Target: a volume per atom of 16.04 Å³, within 1.00 Å³, among 15 crystals that contain caesium. Each candidate is calculated with PBEsol in GPAW, one after the other. Already known for every candidate is the mean atomic mass, listed here:

<table>
<tr><th>candidate</th><th>mean atomic mass (u)</th></tr>
<tr><td>CsSnCl3 (cubic perovskite)</td><td>71.59</td></tr>
<tr><td>Cs3Bi2 (C2/c)</td><td>163.34</td></tr>
<tr><td>CsMgF3 (cubic perovskite)</td><td>42.84</td></tr>
<tr><td>CsNaGeBr6 (F-43m)</td><td>78.66</td></tr>
<tr><td>CsRb (CsCl type)</td><td>109.19</td></tr>
<tr><td>Cs3AgCl4 (Pm-3m)</td><td>81.05</td></tr>
<tr><td>CsSnI2Cl (Pmmm)</td><td>108.17</td></tr>
<tr><td>Cs2LiInCl6 (R-3m)</td><td>60.03</td></tr>
<tr><td>CsHgCl3 (cubic perovskite)</td><td>87.97</td></tr>
<tr><td>Cs2NaYCl6 (Fm-3m)</td><td>59.04</td></tr>
<tr><td>CsSi (Cmcm)</td><td>80.50</td></tr>
<tr><td>CsCu2F3 (Cmcm)</td><td>52.83</td></tr>
<tr><td>CsKGeH6O6 (R3)</td><td>23.11</td></tr>
<tr><td>Cs2HgF4 (I4/mmm)</td><td>77.49</td></tr>
<tr><td>CsKGaAgCl6 (P4_2/mmc)</td><td>56.23</td></tr>
</table>

The choice of candidate follows a trend from earlier results for crystals that contain caesium: where the mean atomic mass is higher, the volume per atom is mostly larger as well. Calculation of Cs2NaYCl6 comes first and gives 30.11 Å³. Too high. The next candidate, CsMgF3, has a lower mean atomic mass of 42.84 u and gives 14.62 Å³. From the last two results, a linear estimate puts the target at about 44.33 u in mean atomic mass. Among those left, CsCu2F3 is nearest at 52.83 u, and its result is 16.45 Å³. The result is close enough to the target, and the search stops at this crystal.